**Finding the strain along [11-20] under uniaxial stress at which Si2GeSn (P3m1) reaches a chosen transverse strain**

This part asks at which strain along [11-20] under uniaxial stress the transverse strain of Si2GeSn (P3m1) comes to -0.201 %, with a tolerance of 0.040 %. To answer this, calculations were run with PBEsol in VASP 6.6.1. Only a fixed set of settings is available for the runs, namely -1.6, -0.8, +0.8 and +1.6 %.

Starting at +1.6 %, the calculated value is -0.359 %. At this stage the value is too low. Since a crystal that is stretched in one direction usually shrinks across it, the search moved to -0.8 %, and the calculation there gave 0.177 %.

A straight line through the last two runs reaches the target at about +0.89 %. The nearest setting available is +0.8 %, which gives -0.179 %. This result is close enough to the target of -0.201 %, and the search stops after three runs.